**A search among crystals that contain bismuth for a prescribed minimum direct gap**

The target is a minimum direct gap of 0.860 eV, within 0.100 eV, among 12 crystals that contain bismuth. The minimum direct gap is obtained for one candidate at a time from LDA calculations in CP2K.

The following table lists the mean nearest-neighbour distance of the candidates, taken from earlier calculations.

| candidate | structure | mean nearest-neighbour distance (Å) |
|---|---|---|
| BiOF | Pbcm | 2.36 |
| GaInBi2O6 | P-6m2 | 2.08 |
| YBiSe2S | R3m | 2.75 |
| Bi2Se3 | Pnma | 2.78 |
| ScBiO3 | P4mm | 2.04 |
| BiSbSe3 | Pnma | 2.72 |
| CaMg2BiAs | P3m1 | 2.80 |
| CuBiAsCl | P3m1 | 2.42 |
| ScBiTe2S | R3m | 2.82 |
| BiOF | Fddd | 2.31 |
| Bi4Te3S3 | Cm | 2.91 |
| Ge2Bi2Te5 | R3m | 2.95 |

In earlier results for crystals that contain bismuth, the mean nearest-neighbour distance and the minimum direct gap mostly move in opposite directions: a larger mean nearest-neighbour distance goes with a smaller minimum direct gap. This is used to select candidates.

The search begins with BiOF (Fddd), which gives 2.804 eV.

As the value exceeds the target, the next candidate is chosen with a larger mean nearest-neighbour distance. This is Ge2Bi2Te5 (2.95 Å), which yields 0.308 eV.

A straight line through the last two results puts the target at a mean nearest-neighbour distance of about 2.81 Å. ScBiTe2S comes nearest among those left, at 2.82 Å. It gives 0.498 eV.

As the value falls short of the target, the next candidate is chosen with a smaller mean nearest-neighbour distance. This is BiSbSe3 (2.72 Å), which yields 0.843 eV.

This identifies the crystal sought, after four runs.